The task: among 12 crystals that contain nickel, find one with a density of 8.442 g/cm³, within 0.300 g/cm³. Each candidate is calculated in turn with PBE in SIESTA. Known beforehand is the mean atomic mass of each candidate:

```
candidate	structure	mean atomic mass (u)
CoNiSi2	Pmn2_1	43.45
NiAuSn2	R3	123.27
Ti5NiPd2Si8	Pm	45.97
FeNiB	Ima2	41.78
Ni4Cu5Sn3	P3m1	75.72
AlNi6Sn2	P-62m	68.51
CoNiPt2	Cmmm	126.95
Ni5S8	C2/m	42.30
Al3Ni	Cmmm	34.91
Al3CoNi2	P-3m1	42.88
HfNi2	I4/mmm	98.63
CaNiCl5	C2/c	39.43
```

Among crystals that contain nickel, a higher mean atomic mass mostly goes with a higher density. Earlier results show this. We use it to pick the next candidate. The search begins with HfNi2. It gives 11.602 g/cm³. Too high. We move to a lower mean atomic mass and pick Ni4Cu5Sn3 (75.72 u). The result is 9.140 g/cm³. Draw a straight line through the last two results. It reaches the target near a mean atomic mass of 69.22 u. The closest remaining candidate is AlNi6Sn2 (68.51 u), which gives 8.360 g/cm³. That is close enough to 8.442 g/cm³. The search ends after three runs.